This entry determines the biaxial strain in the (0001) plane at which ScZnInO4 (R3m) attains a minimum direct gap of 1.759 eV, within a tolerance of 0.009 eV. The calculations use PBEsol and were run in VASP 6.6.1. Only the settings 0, +1, +2 and +3 % are accessible to calculation.

At 0 %, the starting point, the result is 1.795 eV. The search began at a setting at the edge of the range, where the value proved too high. This leaves settings on a single side, of which +2 % comes next. Its result is 1.691 eV. According to a straight line through the last two points, the target lies at about +0.7 %. Of the available settings, +1 % is nearest. It yields 1.764 eV. The deviation from the target is within the tolerance, and the search ends here.